### Matching a required band gap within crystals of space group P-3m1 that contain oxygen

Which of 9 crystals of space group P-3m1 that contain oxygen has a band gap of 1.015 eV, within 0.050 eV? Band gap is calculated for one candidate at a time with WC in GPAW 26.7.0. Crystal structures were relaxed with PBE before these calculations.

Known values of mean atomic mass for all candidates:

<table>
<tr><th>candidate</th><th>mean atomic mass (u)</th></tr>
<tr><td>Sr3HfTi2O9</td><td>45.41</td></tr>
<tr><td>Al2GaInO6</td><td>33.45</td></tr>
<tr><td>ScCrAu2O4</td><td>69.36</td></tr>
<tr><td>Ba3HfTi2O9</td><td>55.35</td></tr>
<tr><td>ScNiAu2O4</td><td>70.20</td></tr>
<tr><td>BaSr2HfTi2O9</td><td>48.72</td></tr>
<tr><td>Lu2GaInO6</td><td>63.05</td></tr>
<tr><td>Sc2GaInO6</td><td>37.04</td></tr>
<tr><td>AlGaCu2O4</td><td>35.97</td></tr>
</table>

Trend used for selection, valid for crystals of space group P-3m1 that contain oxygen: a higher mean atomic mass usually goes with a smaller band gap, according to earlier results.

1. First calculated: Ba3HfTi2O9, with a band gap of 2.077 eV.
2. The result exceeds the target. The next choice, ScNiAu2O4, has a higher mean atomic mass of 70.20 u and gives 0.000 eV.
3. Fitting a straight line to the last two points gives a mean atomic mass of about 62.94 u. Lu2GaInO6, at 63.05 u, is the nearest match left. It yields 1.057 eV.

The crystal sought has been found, after three runs.